Finding the biaxial strain in the (001) plane that gives Al4B3P7 (Cm) a chosen band gap

Which biaxial strain in the (001) plane gives Al4B3P7 (Cm) a band gap of 1.110 eV, within 0.007 eV? We find out by calculation with r2SCAN in VASP. The atomic positions and cells had already been relaxed with PBE. Runs are available only at -0.5, 0, +0.5 and +1 %.

The starting point is +1 %. There the value is 1.213 eV. The first run used an extreme setting. Its value is too high. Only settings on one side remain. The next run uses 0 %. It gives 1.113 eV. This falls within the tolerance. No further runs are needed.